Biaxial strain in the (0001) plane and the band gap of Ge3N4 (P6_3/m)

For Ge3N4 (P6_3/m), we look for the biaxial strain in the (0001) plane at which the band gap equals 2.13 eV within a tolerance of 0.01 eV. The answer is found by running PBE calculations in VASP 6.6.1 at several settings. Runs can be carried out at -1.5, -1, -0.5 and 0 % and at no other settings.

The search begins at 0 %, where the result is 1.86 eV.

The search began at one end of the settings, where the result turned out too low. Only one direction was left open after that, and the following run, at −0.5 %, gave 1.97 eV.

A linear estimate from the last two runs places the target near −1.23 %, so the next run is made at the nearest available setting, −1 %. It yields 2.06 eV.

A straight line through the last two runs reaches the target at about −1.39 %. The nearest available setting is −1.5 %, and the run there gives 2.13 eV.

As this lies within the tolerance of the target, the search ended at this point.